## A target band gap among crystals of space group Cm

The search looks among 10 crystals of space group Cm for one with a band gap of 1.20 eV, within 0.08 eV. Each candidate is calculated in turn with PBEsol in Quantum ESPRESSO 7.5. The calculations used structures relaxed beforehand with PBE.

The mean atomic mass of each candidate is already known. It is listed below.

| candidate | mean atomic mass (u) |
|---|---|
| Ga2In2SbAs3 | 89.45 |
| AlGa3InN5 | 42.10 |
| Hg5Te3Se2 | 154.37 |
| Nb3AsP2 | 69.26 |
| Sc3InO6 | 34.57 |
| ZnCdPb3Se5 | 119.42 |
| Sc5GaN6 | 31.55 |
| AlGaInSb3 | 96.13 |
| MgZn3O4 | 35.56 |
| Al4GaInN6 | 31.38 |

Among crystals of space group Cm, a higher mean atomic mass mostly goes with a smaller band gap, according to earlier results. The search made use of this. The first calculation, for Nb3AsP2, gives 0.00 eV. The result is below the target. So the next candidate has a lower mean atomic mass: Al4GaInN6, at 31.38 u. It gives 2.06 eV. By a linear estimate, the target lies at a mean atomic mass of about 47.19 u. The nearest candidate left is AlGa3InN5 (42.10 u). It gives 1.19 eV. The crystal meets the condition. The search took three runs.